## SrTe (rock salt): birefringence controlled by biaxial strain in the (111) plane

A series of PBEsol calculations with the unnamed code was used to identify the biaxial strain in the (111) plane at which the birefringence of SrTe (rock salt) comes to 0.0194, within 0.0009. Calculations are available only at the following settings: -3.6, -2.4, -1.2 and 0 %.

An initial calculation at 0 % yields 0.0000. A value below the target at the limiting setting restricted the search to the settings on the opposite side. Accordingly, -2.4 % was chosen for the second run, and it gave 0.0129. Drawing a straight line through the two most recent runs gives an estimate of about -3.6 %. The nearest setting available is -3.6 %, which yields 0.0189. The tolerance is thus satisfied, and the search terminates after three runs.

For reference, all calculations are collected below in the sequence in which they were carried out.

\begin{tabular}{lr}
\hline
strain (\%) & birefringence, extraordinary less ordinary index \\
\hline
0 & 0.0000 \\
-2.4 & 0.0129 \\
-3.6 & 0.0189 \\
\hline
\end{tabular}